For Sc (hcp), the pressure is adjusted until the c-axis Drude plasma energy comes to 4.86 eV, within 0.02 eV. The c-axis Drude plasma energy is calculated with PBE in Quantum ESPRESSO. Runs are available only at 0, 1.5, 3 and 4.5 GPa.

Run one is at 1.5 GPa and gives 5.00 eV. This is too high. One run does not show which way to go, so a second run is made at 3 GPa. It gives 5.14 eV.

The last two runs, joined by a straight line, point to about 0.0 GPa. The next run is at 0 GPa, the nearest setting. It gives 4.86 eV. This is within the tolerance of the target, so the search stops.